Among 13 crystals of space group P-43m, we look for a maximum zone-centre phonon frequency without LO shift of 357 cm⁻¹, within 20 cm⁻¹, by computing one candidate at a time with PET-OMAD-S in UPET. We list the volume per atom of all candidates, taken from earlier calculations, in the table below.

```
candidate  volume per atom (Å³)
SnC7                        8.0
Cd3Cu3P4                   18.2
Na2Cd3Te4                  33.6
Zn3Cu3P4                   16.2
Mg4SnN4                    13.1
Cu3Hg3P4                   18.8
Na3LiCl4                   26.8
Ga4SbAs3                   24.1
Mg3Cu3Bi4                  26.2
Zn4TeSe3                   23.7
GaAl3As4                   22.9
In4Sb3P                    32.1
Cu3AsSe4                   21.0
```

The choice of candidates follows a trend seen in earlier results for crystals of space group P-43m. In these, a larger volume per atom usually comes with a lower maximum zone-centre phonon frequency without LO shift.

1. We start with In4Sb3P and obtain a maximum zone-centre phonon frequency without LO shift of 277 cm⁻¹.
2. A smaller volume per atom should raise the result, so we calculate Na3LiCl4, with 26.8 Å³, and find 311 cm⁻¹.
3. From a straight line through the two most recent results, the target corresponds to a volume per atom of about 19.6 Å³. The closest remaining crystal is Cu3Hg3P4 (18.8 Å³), with a result of 267 cm⁻¹.
4. Contrary to the rule of thumb, Cu3Hg3P4 takes the value further from the target. The volume per atom evidently does not decide the outcome alone, and the search goes on. Since the result is too low, the next candidate has a smaller volume per atom. Zn3Cu3P4 (16.2 Å³) gives 354 cm⁻¹.

This crystal fulfils the criterion, which concludes the search.